### Screening crystals that contain hydrogen by bulk modulus

Which of 10 crystals that contain hydrogen has a bulk modulus of 46.42 GPa, within 3.00 GPa? Each candidate is calculated in turn. The calculations use PET-OMAD-S in UPET 0.3.1.

The table below shows the volume per atom for each candidate. These values come from earlier calculations.

```
candidate,structure,volume per atom (Å³)
CsRbH2,P4/mmm,28.545
Hf3TiH8,I4/mmm,8.135
Sr2RuH6,Fm-3m,11.804
K3NaH4,Pm-3m,20.192
SrH2,Pnma,14.246
NaLiSiH6,F-43m,9.626
NaLiH4N2,Fdd2,9.136
ZnH4SeN2,P2_1,10.896
LuTi3H8,Pm-3m,7.666
Li4HCl3,Pm-3m,15.027
```

Earlier results cover crystals that contain hydrogen. In them, a lower bulk modulus usually accompanies a larger volume per atom. That trend guides which candidate comes next.

The opening candidate is Hf3TiH8, with a result of 135.96 GPa. This lies above the target. The search moves to a larger volume per atom. The candidate is K3NaH4 (20.192 Å³), and it gives 14.15 GPa. The last two results suggest, on a straight line, a volume per atom of about 16.998 Å³. The nearest candidate still open is Li4HCl3 (15.027 Å³). Its result is 35.02 GPa. Drawn straight through the last two results, the line meets the target near 12.206 Å³ in volume per atom. Sr2RuH6 comes nearest of the rest, at 11.804 Å³. The value is 48.36 GPa. This is the crystal sought. The search is complete.